Search over pressure for a chosen mean nearest-neighbour distance in ZrTiS4 (P-4m2)

At which pressure does the mean nearest-neighbour distance of ZrTiS4 (P-4m2) come to 2.4634 Å, within 0.0020 Å? Calculations with PBEsol in GPAW are used to answer this. Calculations are available only at the following settings: 0, 2, 4, 6 and 8 GPa.

The first run, at 0 GPa, gives 2.4718 Å. It is known that pressure usually brings the atoms closer together. With the current value too high, the next run therefore uses 2 GPa and returns 2.4624 Å. The result agrees with the target of 2.4634 Å within the tolerance, so the search stops here.